### Finding the biaxial strain in the (001) plane at which Ca2GeO4 (I4/mmm) reaches a target strain normal to the plane

At which biaxial strain in the (001) plane does the strain normal to the plane of Ca2GeO4 (I4/mmm) reach -0.962 %, within 0.100 %? I answer this with revTPSS calculations in VASP 6.6.1. Runs are available at -1.5, -0.75, +0.75 and +1.5 % and at no other settings.

The first run, at -0.75 %, gives 0.500 %. The value so far is too high. Since a crystal that is stretched in a plane usually gets thinner across it, I moved to +0.75 %, which gives -0.483 %. A straight line through the last two runs reaches the target at about +1.48 %. The nearest available setting is +1.5 %, which gives -0.953 %. This meets the target within the tolerance, which ends the search after three runs.